Calculations with EAM, carried out in LAMMPS 22 Jul 2025, are used to find the pressure at which Re (hcp) has a lattice parameter a of 2.749 Å, to within 0.002 Å. At settings other than 0, 5, 10 and 15 GPa, no runs could be done.

At 0 GPa, the first calculation yields 2.761 Å.
It is known that pressure usually shortens the lattice parameters. With the current value too high, the search therefore moves to 10 GPa, where the result is 2.738 Å.
A straight line through the last two runs reaches the target at about 5.2 GPa. The nearest available setting is 5 GPa, which gives 2.749 Å.
The deviation from the target is now within the tolerance, and the search is concluded.

All runs of this section are collected in the following table in chronological order.

```
pressure (GPa)  a (Å)
0               2.761
10              2.738
5               2.749
```